Screening of crystals that contain cobalt for a target maximum zone-centre phonon frequency without LO shift

Calculations with PET-OMAD-S in UPET 0.3.1 are made, candidate by candidate, to find which of 12 crystals that contain cobalt reaches a maximum zone-centre phonon frequency without LO shift of 441.2 cm⁻¹ within 10.0 cm⁻¹. Earlier calculations give the mean nearest-neighbour distance of every candidate, as listed in the following table.

\begin{tabular}{lr}
\hline
candidate & mean nearest-neighbour distance (Å) \\
\hline
CoSi (P2\_13) & 2.2970 \\
TaAlCoRu (P4mm) & 2.5792 \\
VCoSi (half-Heusler) & 2.3233 \\
AlGaCo2 (Heusler) & 2.4508 \\
ZrCo3B2 (P6/mmm) & 2.1672 \\
Co2Sb2SO (Pm) & 2.1967 \\
CoBi (NiAs type) & 2.6379 \\
Be5Co (F-43m) & 2.1424 \\
Al2CoRu (P4/mmm) & 2.5167 \\
AlCo (P2\_13) & 2.3615 \\
Al2CoCu (Heusler) & 2.4973 \\
CoPdO2 (R-3m) & 1.9080 \\
\hline
\end{tabular}

Among crystals that contain cobalt, a larger mean nearest-neighbour distance has mostly gone with a lower maximum zone-centre phonon frequency without LO shift in earlier results. The choice of candidate is guided by this. The search starts with Al2CoCu, which gives 324.8 cm⁻¹. A smaller mean nearest-neighbour distance is sought because the last value is too low. The candidate VCoSi (2.3233 Å) is taken and gives 365.9 cm⁻¹. As the last value lies below the target, CoSi, with a smaller mean nearest-neighbour distance of 2.2970 Å, follows. It yields 435.2 cm⁻¹. The crystal sought is thereby found, and no further candidates are examined.